The pressure at which CuAuO2 (R-3m) reaches a target density

At which pressure does the density of CuAuO2 (R-3m) come to 10.47 g/cm³, within 0.02 g/cm³? I answered this with calculations using r2SCAN in VASP 6.6.1. Only 0, 2, 4, 6 and 8 GPa can be used as settings.

I started at 0 GPa, which gives 10.33 g/cm³. The value so far is too low. Since pressure raises the density, I moved to 4 GPa, which gave 10.58 g/cm³. A straight line through the last two runs reaches the target at about 2.2 GPa. The nearest available setting is 2 GPa, which gives 10.46 g/cm³. That is close enough to the target of 10.47 g/cm³, and no further runs were needed.